## Searching crystals of space group R3m for a target elastic constant C33

We look for an elastic constant C33 of 432 GPa, within 20 GPa, among 10 crystals of space group R3m. Each candidate is calculated in turn with PET-OMat-S in UPET.

For each candidate, the mean nearest-neighbour distance is already available from earlier work. The table lists them.

```
candidate   mean nearest-neighbour distance (Å)
Ti4CrFe2Ni                               2.5426
W3Mo4                                    2.7074
Ga3In2N5                                 2.0150
Mg5Te4S                                  2.7058
Ga3In4P7                                 2.4585
GaBN2                                    1.6591
Si4PbC5                                  1.9141
Zr2Nb3C2N3                               2.2439
Hg5TeSe2S2                               2.6589
Y2CoAgBi2                                2.7796
```

Among crystals of space group R3m, a larger mean nearest-neighbour distance has mostly gone with a lower elastic constant C33 in earlier results. The search uses this to pick candidates.

For Ga3In2N5, the first candidate, the result is 312 GPa. Since the value lies below the target, we take GaBN2, whose mean nearest-neighbour distance is smaller at 1.6591 Å. Its result is 622 GPa. A linear estimate through the last two points gives a mean nearest-neighbour distance of about 1.8772 Å. The remaining crystal closest to that is Si4PbC5, at 1.9141 Å. It comes out at 430 GPa. The result is within the tolerance. This is the crystal we were searching for.